Aim: the biaxial strain in the (001) plane that brings the volume per atom of Ca4Al6O13 (I-43m) to 14.911 Å³, within 0.020 Å³. Method: PBE in VASP 6.6.1. I can run the calculations only at the following settings: -3, -2, -1 and 0 %.

I start at −1 %. The result is 15.052 Å³. So far the value is too high. It is known that stretching a crystal usually gives it more volume. I therefore choose −2 % as the next setting and obtain 14.907 Å³. This meets the target of 14.911 Å³: at −2 %, the value is 14.907 Å³. The search took two runs. Interpolated between the runs, the value of exactly 14.911 Å³ lies at about −1.97 %.